# Matching a chosen minimum direct gap within crystals that contain selenium

We are looking for a crystal with a minimum direct gap of 2.66 eV, give or take 0.06 eV, among 11 crystals that contain selenium. Each candidate is calculated in turn with PBE0@PBE, using GPAW. The geometries used here come from an earlier relaxation with PBE. Each candidate's mean atomic mass is already on hand and is given in the table below.

| candidate | structure | mean atomic mass (u) |
|---|---|---|
| MgCdSe2 | P3m1 | 73.7 |
| Pb8Te3Se4S | P3m1 | 149.3 |
| CdSe2 | Pa-3 | 90.1 |
| Ca2SeS | P-6m2 | 47.8 |
| MgCdSeS | Pmm2 | 61.9 |
| LiYSeO | P3m1 | 47.7 |
| Bi2SeO2 | I4/mmm | 105.8 |
| Zn3Te2Se | P6_3mc | 88.4 |
| MgZnSe2 | P3m1 | 61.9 |
| RbAuSe | Cmcm | 120.5 |
| MgCd3Te2Se2 | P3m1 | 96.8 |

Among crystals that contain selenium, a higher mean atomic mass has mostly gone with a smaller minimum direct gap in earlier results. The search uses this as a guide.

1. Starting with MgCdSeS: 3.14 eV.
2. Above target, hence a candidate with a higher mean atomic mass: Zn3Te2Se, with 88.4 u, giving 2.05 eV.
3. By a linear estimate the target sits at a mean atomic mass of about 73.6 u, so the next candidate is MgCdSe2, with 73.7 u, the nearest of those left. Result: 2.81 eV.

Search ended with nothing in range. To reach 2.66 eV, the crystal would need a mean atomic mass somewhere between 73.7 u and 88.4 u, judging by the results so far and the rule we have followed. No untried candidate falls there. Best result: 2.81 eV, for MgCdSe2.